Which of 14 crystals that contain hafnium has a mean nearest-neighbour distance of 2.104 Å, within 0.020 Å? To find out, I calculated the mean nearest-neighbour distance of the candidates one at a time with TPSS in VASP.

For all candidates the mean atomic mass was already available, as follows:

```
candidate	mean atomic mass (u)
ZrHfNb2N4 (P3m1)	63.9
ZrHfSiGe (Pm)	92.6
Ca2HfPbO6 (P4/mmm)	56.2
Hf3Pt (Pm-3n)	182.6
Hf2GeN4 (P-3m1)	69.4
HfMoN2 (P-3m1)	75.6
HfTiPb2O6 (Fm-3m)	73.7
HfB2 (P6/mmm)	66.7
Hf4Co7Ge6 (Im-3m)	91.9
HfCo2 (cubic Laves)	98.8
HfTi2CN2 (P3m1)	52.4
SrHf3O6 (R32)	71.9
Sr2ZrHfO6 (I4/m)	54.1
Zr3Hf3CN5 (Cm)	74.3
```

In earlier results for crystals that contain hafnium, the mean atomic masses and mean nearest-neighbour distances mostly rise together, a higher mean atomic mass going with a larger mean nearest-neighbour distance. I used this when choosing among the candidates. For Hf2GeN4, the first candidate, the result was 1.943 Å. To bring the value up, the next crystal needed a higher mean atomic mass. I took Hf4Co7Ge6, with 91.9 u, and the result was 2.489 Å. The last two results, taken on a straight line, point to a mean atomic mass of about 76.0 u. With 75.6 u, HfMoN2 comes nearest of the remaining candidates, and its result was 2.230 Å. As the value was too high, I moved to SrHf3O6, whose mean atomic mass of 71.9 u is lower. It gave 2.096 Å. This crystal is therefore the one sought, found after four runs.